**Which biaxial strain in its plane gives NbWTe4 (single layer) the density of states near the Fermi level I want**

I wanted the biaxial strain in its plane at which NbWTe4 (single layer) has a density of states near the Fermi level of 0.35 states/eV per atom, to within 0.01 states/eV per atom. To find it, I ran r2SCAN in VASP. The only settings available for runs are -1, 0, +1 and +2 %.

I began with 0 % and got 0.33 states/eV per atom. The value is below the target. To see which direction raises it, I ran -1 % next and got 0.29 states/eV per atom. I reversed direction and ran +1 %, which gives 0.39 states/eV per atom. The two neighbouring settings 0 % and +1 % enclose the target of 0.35 states/eV per atom, but both results miss it by more than the tolerance. The best I have is 0 %, which gives 0.33 states/eV per atom. By linear interpolation, the target would sit at about +0.3 %.